**Which of the crystals of space group Imma has the band gap we want**

Take 16 crystals of space group Imma. We're looking for a band gap of 3.460 eV, to within 0.100 eV. We compute one candidate at a time, with mBJ in VASP. One thing to know: the crystal structures came from an earlier relaxation with PBEsol. First, the mean atomic mass. We already have it for all of them:

| candidate | mean atomic mass (u) |
|---|---|
| MgGa2O4 | 32.5 |
| Si2GeN4 | 26.4 |
| MgZnSiO4 | 26.0 |
| LaAlO3 | 42.8 |
| MgZnGeO4 | 32.3 |
| InGaZnO4 | 44.8 |
| MgAl2O4 | 20.3 |
| Y2HfTiO7 | 46.9 |
| MgIn2O4 | 45.4 |
| SrSnO3 | 50.9 |
| SiGe4 | 63.7 |
| ScZnGaO4 | 34.9 |
| ZnCdGeO4 | 44.9 |
| ZnCdSiO4 | 38.6 |
| ZnAlGaO4 | 32.3 |
| Cd2SnO4 | 58.2 |

In crystals of space group Imma, earlier results link the two the other way round. A higher mean atomic mass mostly means a smaller band gap. We let that steer the choice.

1. First candidate: ScZnGaO4. Result: 4.798 eV.
2. That's above the target. We go for a higher mean atomic mass: Y2HfTiO7, with 46.9 u. Result: 4.044 eV.
3. Draw a straight line through the last two results. Target at a mean atomic mass of about 56.2 u. So we take Cd2SnO4, whose mean atomic mass is 58.2 u. That gives 2.281 eV.
4. The straight line through the last two results hits the target near 50.6 u in mean atomic mass. Of the crystals left, SrSnO3 is nearest, with 50.9 u. It comes out at 3.397 eV.

Target met. SrSnO3 gives 3.397 eV, after four runs in total.